### Screening crystals of space group R-3m for a chosen minimum direct gap

Which of 8 crystals of space group R-3m reaches a minimum direct gap of 1.533 eV, within 0.200 eV? Each candidate is calculated in turn with HSE06@PBE in GPAW. The geometries come from an earlier relaxation with r2SCAN. Already known for each candidate is the mean atomic mass, listed as follows.

```
candidate	mean atomic mass (u)
NaPt2S3	85
K4ZnAs2	53
HfSiO4	45
NaYS2	44
SrP2C	40
MgSiN2	20
Sr3As2O8	42
MgGeN2	31
```

Since earlier results for crystals of space group R-3m mostly pair a higher mean atomic mass with a smaller minimum direct gap, the search is steered accordingly.

Starting with MgSiN2, the result is 6.729 eV. Since the result is too high, K4ZnAs2 is taken next, with its higher mean atomic mass of 53 u. It gives 1.398 eV. This crystal matches the target, and the search ends here.